# The minimum direct gap of BAs (wurtzite) as a function of the biaxial strain in the (0001) plane

For BAs (wurtzite), we look for the biaxial strain in the (0001) plane that brings the minimum direct gap to 1.87 eV, allowing a tolerance of 0.05 eV. Each run is an LDA calculation in ABINIT. Before these calculations, the structures were relaxed with a different method, PBEsol. Keep in mind that runs are possible at -2.4, -1.2, 0, +1.2 and +2.4 % and at no other settings.

We start with 0 % and obtain 2.17 eV. That lies above the target. To see which direction helps, we add a run at -2.4 %, and obtain 2.56 eV. By a linear estimate through the last two runs, the target lies near +1.8 %. The run at +2.4 %, the nearest available setting, gives 1.60 eV. A straight line through the last two runs reaches the target at about +1.0 %. The nearest setting available is +1.2 %, which gives 1.88 eV. The result is within the tolerance of the target value, so no further runs are needed. In total the search took four runs.